## Search among crystals of space group R3 for a given longitudinal speed of sound

Goal: find which of 12 crystals of space group R3 has a longitudinal speed of sound of 6.494 km/s, within 0.100 km/s. The longitudinal speed of sound is calculated for one candidate at a time with MACE-MPA-0 in MACE 0.3.16.

From earlier calculations, mean nearest-neighbour distance for each candidate is as follows.

| candidate | mean nearest-neighbour distance (Å) |
|---|---|
| Ti2GaCuO6 | 1.922 |
| Ti3Ag2P6TeO24 | 1.648 |
| FeNi3Si4 | 2.325 |
| LaRu2SbO6 | 2.112 |
| ScAl2BiO6 | 1.975 |
| Be4InAu3 | 2.434 |
| Ni3RuSi3Ge | 2.382 |
| Lu2MgHfO6 | 2.091 |
| AlIn3O6 | 2.012 |
| In8AsP7 | 2.566 |
| MgCdSn2O6 | 2.089 |
| ZnCd5Se4S2 | 2.544 |

Among crystals of space group R3, a larger mean nearest-neighbour distance has mostly gone with a lower longitudinal speed of sound in earlier results, so that guides which candidate to try. The first candidate is Ni3RuSi3Ge. Its longitudinal speed of sound comes out as 6.016 km/s. That is below the target, so the next candidate should have a smaller mean nearest-neighbour distance: LaRu2SbO6, whose mean nearest-neighbour distance is 2.112 Å. It gives 4.969 km/s. Against the rule of thumb, LaRu2SbO6 moved the result away from the target. So the mean nearest-neighbour distance is not the only factor. Searching on. To raise the result, the next crystal has a smaller mean nearest-neighbour distance: Ti2GaCuO6, at 1.922 Å. Its calculation gives 7.080 km/s. A linear estimate from the last two results points to a mean nearest-neighbour distance near 1.975 Å. The closest remaining candidate is ScAl2BiO6, at 1.975 Å, which gives 6.511 km/s. The search ends here, with this crystal as the answer.